This entry records a search among 11 crystals that contain tantalum for one with a band gap of 5.0 eV, to within 0.2 eV. Candidates are calculated one after another using B3LYP in VASP. The crystal structures were relaxed beforehand with PBE.

The mean atomic mass of each candidate, known beforehand, is given in the table below.

```
candidate,structure,mean atomic mass (u)
Li2TaNbO6,C2,38
TaTe4,P4/mcc,138
Na2TaNbO6,C2,42
TaPO5,P4/nmm,42
TaNbP2O10,P4mm,35
ScTaO4,P-4m2,48
NdTaZnPbO6,F-43m,69
NaLiTaNbO6,C2,40
Na2TaNbO6,P4/mmm,42
Na2TaNbO6,Fm-3m,42
LaTi2TaO8,I-4m2,45
```

Previous results for crystals that contain tantalum point to an opposing tendency, namely that a higher mean atomic mass mostly accompanies a smaller band gap. This informs the choice.

Starting with Na2TaNbO6 (Fm-3m), the result was 3.5 eV.

The value lies below the target. The next calculation was for TaNbP2O10, which has a lower mean atomic mass (35 u), and the result was 5.0 eV.

The result matches the target of 5.0 eV, so this is the crystal that was looked for. The search took two runs.